Goal: find the share of Cu replaced by Pt at which the lattice parameter c of Cu3Sn (P6_3/mmc) reaches 4.320 Å, within 0.004 Å. Calculations with r2SCAN in VASP 6.6.1. The available settings are 0, 5.56, 8.33 and 16.67 %, and no others can be run.

Run 1: 0 %, result 4.257 Å.

Starting at an end of the range gave a value that was too low. That leaves settings on one side only. The next run uses 8.33 % and gives 4.321 Å. Close enough to the target of 4.320 Å. Search finished.